Finding a crystal with a chosen density among crystals of space group I-4 that contain oxygen

The question here is which of 10 crystals of space group I-4 that contain oxygen has a density of 6.6 g/cm³, within 0.1 g/cm³. We calculate the density for one candidate at a time, using SevenNet-0 in SevenNet 0.13.0.

The mean atomic mass is known beforehand for all candidates and is given in the following table.

```
candidate  mean atomic mass (u)
ZrHfSi2O8                    38
Ba2WTeO8                     60
LiLaW2O8                     53
Hf2SiGeO8                    49
ZrHfSn2O8                    53
Zr2NbSiO8                    36
Zr2TiSiO8                    32
ZrHfGe2O8                    45
ZrHfNb2O8                    49
SiO2                         20
```

In crystals of space group I-4 that contain oxygen, as earlier results show, the density is mostly higher when the mean atomic mass is higher. This served as our guide in the search.

The search begins with ZrHfSi2O8. Its density is 6.3 g/cm³. Too low, so we move to a higher mean atomic mass. The candidate Hf2SiGeO8 has 49 u and gives 8.0 g/cm³. The result is above the target. We therefore pick ZrHfGe2O8, whose mean atomic mass is lower at 45 u, and obtain 7.0 g/cm³. The search is stopped at this point. Taken together, the results and the search rule place the mean atomic mass of the wanted crystal between 38 u and 45 u, with 6.6 g/cm³ as the aim. No untried candidate has a mean atomic mass inside that interval. The nearest value we obtained was 6.3 g/cm³, for ZrHfSi2O8.